At which pressure does the minimum direct gap of SrLa2SnO6 (P2_1/c) reach 3.652 eV, within 0.010 eV? Calculations with HSE06@PBE in GPAW 26.7.0 are used to find out. The geometries come from an earlier relaxation with PBEsol. For this, the options are 0, 1.5, 3 and 6 GPa, with nothing outside that list.

The first run, at 0 GPa, gives 3.464 eV. Run one used an extreme setting, and its value was too low. That leaves settings on one side only, and 3 GPa comes next, giving 3.554 eV. A straight line through the last two runs reaches the target at about 6.3 GPa. The nearest available setting is 6 GPa, which gives 3.656 eV. That falls within tolerance, which finishes the search in three runs.